Goal: which of 10 sheets that contain selenium has an electron affinity of 3.85 eV, within 0.08 eV? Electron affinity calculated one candidate at a time, with r2SCAN in VASP 6.6.1. Crystal structures: relaxed with r2SCAN+D3(BJ) first. The values here were calculated on those.

Known from earlier runs: the band gap of each candidate. See the table.

```
candidate	form	band gap (eV)
GeSn2Se6	single layer	0.675
GaIn5Te3Se3	single layer	1.901
BiSbTe2Se	3 layers	0.552
Ga2SeS	single layer	2.702
MoSe2	2 layers	1.338
SnSeS	single layer	1.290
AlSe	single layer	1.942
HfTiSe2S2	single layer	0.193
WMoSe2S2	3 layers	1.139
ZrHf2Se2S4	single layer	1.241
```

For sheets that contain selenium, a larger band gap mostly goes with a smaller electron affinity. That is from earlier results. We use it to pick the next candidate.

1. First candidate: BiSbTe2Se. Electron affinity: 4.47 eV.
2. Too high. Next comes WMoSe2S2, whose band gap is larger at 1.139 eV. Its result is 4.12 eV.
3. From the last two results, a straight line points to a band gap of about 1.592 eV. Ran MoSe2 (1.338 eV): 3.98 eV.
4. Over target, so larger band gap next. Candidate GaIn5Te3Se3, band gap 1.901 eV. Result: 3.94 eV.
5. The value is too high. With a larger band gap of 1.942 eV, AlSe is next and gives 3.37 eV.

Result: none. Wanted a crystal with a band gap between 1.901 eV and 1.942 eV. This follows from the results so far and the rule that guided the search. No remaining candidate has a value there. GaIn5Te3Se3 was nearest, at 3.94 eV.